Among 14 gallium-doped crystals that contain antimony, a change in volume per atom of -1.61 %, within 0.07 %, is sought. Each candidate is calculated in turn with PBEsol in the unnamed code. The distance to the site's neighbours of each candidate, known from earlier calculations, is listed below.

```
candidate      crystal structure                      defect  mean distance to neighbours (Å)
CdSnSb2                      R3m  Ga-doped, cell of 28 atoms                            2.712
Ge2BiSb3Te8                   P1  Ga-doped, cell of 28 atoms                            2.904
Zn2Ni2SbAs                  P4mm  Ga-doped, cell of 24 atoms                            2.658
Al8SbAs7                      C2  Ga-doped, cell of 32 atoms                            2.496
Cu2Sb                     P4/nmm  Ga-doped, cell of 24 atoms                            2.649
Al3In3Sb5As                 Pmm2  Ga-doped, cell of 24 atoms                            2.586
CuSn2Sb3                      Cc  Ga-doped, cell of 36 atoms                            2.678
Al2In5Sb3As4                 R3m  Ga-doped, cell of 42 atoms                            2.616
CuSbS2                      Pnma  Ga-doped, cell of 32 atoms                            2.213
Al3In3SbAs3P2               P31m  Ga-doped, cell of 36 atoms                            2.495
Mg2InSbN4                 Pmn2_1  Ga-doped, cell of 64 atoms                            1.979
CoSbS                     Pmn2_1  Ga-doped, cell of 24 atoms                            2.558
InSb                        Cmcm  Ga-doped, cell of 24 atoms                            3.161
Al2Ni12BiSb                 Fmm2  Ga-doped, cell of 32 atoms                            2.551
```

Earlier results for gallium-doped crystals that contain antimony show that a larger distance to the site's neighbours mostly goes with a smaller change in volume per atom. This guides the choice of candidates.

1. The search starts with Ga-doped Al2Ni12BiSb, which gives 0.05 %.
2. This is too high, so the next candidate has a larger distance to the site's neighbours: Ga-doped CdSnSb2, with 2.712 Å. It gives -1.60 %.

The result is within the tolerance. This crystal is the one sought, found after two runs.